The aim was to find, among 11 films with (110) faces, a crystal with an electron affinity of 4.6 eV within 0.1 eV. Calculations used PBE in Quantum ESPRESSO, one candidate after another.

The candidates and their band gap, taken from earlier calculations, are given below.

| candidate | crystal structure | film | band gap (eV) |
|---|---|---|---|
| SiGe(110) | zinc blende | 17.8 Å, H-capped | 0.885 |
| AlBAs2(110) | C2/m | 3.5 Å | 0.281 |
| K2IBr(110) | P4/mmm | 14.8 Å | 3.285 |
| ScAlN2(110) | P4/mmm | 4.3 Å | 1.027 |
| CaSO4(110) | F-43m | 6.0 Å | 5.096 |
| Rb2BrCl(110) | P4/mmm | 14.5 Å | 3.870 |
| TiO2(110) | C2/m | 10.7 Å | 2.783 |
| ZnSe2(110) | Pa-3 | 9.0 Å | 0.862 |
| In2BiSb(110) | – | 9 Å, Bi at the surface | 0.522 |
| BeS(110) | zinc blende | 15.5 Å | 2.787 |
| Sc3In2N5(110) | I4/mmm | 4.6 Å | 0.527 |

The choice of candidates followed a trend from earlier results for films with (110) faces. In these, the electron affinity mostly falls as the band gap rises. The first candidate is Sc3In2N5(110). Its electron affinity is 3.6 eV. To raise the result, we chose AlBAs2(110), whose band gap is smaller (0.281 eV). This gives 4.6 eV. It is therefore the crystal we were looking for. The search took two runs.